We look among 15 crystals that contain titanium for one whose formation energy equals −3.436 eV/atom to within 0.100 eV/atom. Each candidate in turn receives a PBEsol calculation in VASP. The following table gives, for every candidate, the mean nearest-neighbour distance known from earlier calculations.

| candidate | mean nearest-neighbour distance (Å) |
|---|---|
| TiNb2CN2 (P-6m2) | 2.19 |
| Hf2Ti2CrN5 (I4mm) | 2.09 |
| TiAg4Se4 (I-42m) | 2.52 |
| TiNbMo2 (Imm2) | 2.69 |
| TiZn2SnO6 (R3) | 1.96 |
| Hf3TiN4 (Pm-3m) | 2.22 |
| TiNbGeC (R3m) | 2.28 |
| TiO (NiAs type) | 2.14 |
| TiCdBi2 (R3m) | 2.85 |
| Ba2SrHfTi2O9 (Cmmm) | 2.14 |
| HfTiO4 (P2_1/c) | 1.97 |
| TiNi2Ag (Heusler) | 2.57 |
| K8TiPbO8 (P1) | 2.26 |
| Ti3V2CN4 (R3m) | 2.07 |
| HfTi2CN2 (P3m1) | 2.15 |

The choice of candidates draws on earlier results for crystals that contain titanium: within this group, a higher formation energy mostly accompanies a larger mean nearest-neighbour distance. We begin with TiAg4Se4, which gives −0.380 eV/atom. We are above the target and move to HfTiO4, whose mean nearest-neighbour distance of 1.97 Å is smaller. This gives −3.371 eV/atom. The crystal therefore satisfies the condition, and the search stops here.